At which biaxial strain in the (0001) plane does the strain normal to the plane of Si5SnC6 (R3) reach 0.184 %, within 0.040 %? I ran PBEsol calculations in VASP to find out. For this check, the available settings are -1.6, -0.8, +0.8 and +1.6 %, so the answer has to come from one of those.

The first calculation, at +0.8 %, gives -0.195 %. The value so far is too low. Since a crystal that is stretched in a plane usually gets thinner across it, the next run goes to -0.8 %, which gives 0.202 %. Good enough. The search ends here, after two runs in total.